Goal: find the biaxial strain in the (001) plane that gives MgZnAl4O8 (Cm) an in-plane stress of 2.82 GPa, to within 0.30 GPa. Method: rigid-ion Morse in LAMMPS. The setting is limited to a fixed set. It can take -1.5, -0.75, +0.75 and +1.5 %, and nothing in between.

The search begins at +0.75 %, where the value is 1.45 GPa. The current result is too low. We know that more stretching needs more tensile stress. So we move to +1.5 %. The result there is 2.87 GPa.

This meets the target of 2.82 GPa. The search took two runs. To hit 2.82 GPa exactly, the setting would be about +1.474 %. This is an interpolation between the runs.